Finding a chosen formation energy among crystals of space group C2

Here the question is which of 17 crystals of space group C2 gives a formation energy of −1.38 eV/atom. A deviation of 0.10 eV/atom is allowed. The formation energy is calculated candidate by candidate, using PBE in SIESTA.

For each candidate, the volume per atom has already been calculated. The values are collected below.

\begin{tabular}{lr}
\hline
candidate & volume per atom (Å³) \\
\hline
Cd4CuAuSn4 & 24.4 \\
Al2GaIn2P5 & 23.2 \\
LaTa2AlO8 & 13.4 \\
Li4SiCS6 & 19.3 \\
LaYNb2O8 & 13.5 \\
TaAlAs & 16.6 \\
In3As2P & 28.8 \\
Sc4Se2SO3 & 17.0 \\
AlGa2InP4 & 22.5 \\
HfMoO5 & 12.6 \\
Zn2CdO3 & 13.7 \\
ZnCu4HgSi2Se8 & 23.3 \\
Si2SnSe6 & 28.6 \\
AlBN2 & 9.1 \\
SiGe2SnS8 & 25.6 \\
In4N3F3 & 14.9 \\
ZnSi2SnO7 & 11.7 \\
\hline
\end{tabular}

Among crystals of space group C2, a larger volume per atom mostly goes with a higher formation energy. Earlier results show this. We use it to pick the next candidate. ZnSi2SnO7 is calculated first. The result is −2.09 eV/atom. This lies below the target. A larger volume per atom should help. In4N3F3 is taken next, with a volume per atom of 14.9 Å³. The result is −0.92 eV/atom. The value is too high. The next crystal, HfMoO5, has a smaller volume per atom: 12.6 Å³. It gives −2.65 eV/atom. A linear estimate from the last two results gives a volume per atom of about 14.3 Å³. Zn2CdO3 is nearest among those left. Its volume per atom is 13.7 Å³, and it gives −1.34 eV/atom. The value lies within the tolerance. The crystal we wanted has been found.